Using PBEsol in GPAW 26.7.0, we search for the strain along [100] under uniaxial stress that gives TiTaC2 (P4/mmm) a Fermi velocity of 6.982 ×10⁵ m/s, within 0.004 ×10⁵ m/s. The choice is limited to 0, +0.8, +1.6 and +2.4 %, because runs were possible only at these settings.

We start at 0 %, which gives 7.005 ×10⁵ m/s. With the first run at the limit of the range and its value too high, only the settings on the far side were left to try. +0.8 % came next and gave 6.984 ×10⁵ m/s. This is within the tolerance, so the search ended after two runs.